Which of 15 crystals that contain titanium has a mean nearest-neighbour distance of 2.56 Å, to within 0.03 Å? To answer this, candidates are calculated one after another with r2SCAN+rVV10 in the unnamed code.

The mean atomic mass of each candidate is already known and is listed below.

<table>
<tr><th>candidate</th><th>mean atomic mass (u)</th></tr>
<tr><td>Hf3TiN4 (Pmmm)</td><td>79.9</td></tr>
<tr><td>Ca2TiSnO6 (Fm-3m)</td><td>34.3</td></tr>
<tr><td>HfTiO4 (Pmmn)</td><td>48.4</td></tr>
<tr><td>TiWSe4 (P-6m2)</td><td>91.3</td></tr>
<tr><td>ZrTi3O8 (Cmmm)</td><td>30.2</td></tr>
<tr><td>TiSi3O8 (P3m1)</td><td>21.7</td></tr>
<tr><td>SrTiO3 (cubic perovskite)</td><td>36.7</td></tr>
<tr><td>TiSiS4 (P-4m2)</td><td>34.0</td></tr>
<tr><td>Ti4CN3 (Pm-3m)</td><td>30.7</td></tr>
<tr><td>TiO2 (Fd-3m)</td><td>26.6</td></tr>
<tr><td>TiIr3 (Cu3Au type)</td><td>156.1</td></tr>
<tr><td>TiTaMo2Se8 (Pmm2)</td><td>87.7</td></tr>
<tr><td>Ti3AlN4 (R-3m)</td><td>28.3</td></tr>
<tr><td>Li2TiWO6 (P4/m)</td><td>34.2</td></tr>
<tr><td>TiGeO4 (F-43m)</td><td>30.7</td></tr>
</table>

Earlier results for crystals that contain titanium show that those with a higher mean atomic mass mostly have a larger mean nearest-neighbour distance. This guides the choice of candidates. The first candidate is Hf3TiN4, with a calculated mean nearest-neighbour distance of 2.21 Å. As the result falls short of the target, the next candidate should have a higher mean atomic mass. TiWSe4, at 91.3 u, is chosen and yields 2.54 Å. This crystal therefore meets the target of 2.56 Å, and the search concludes after two runs.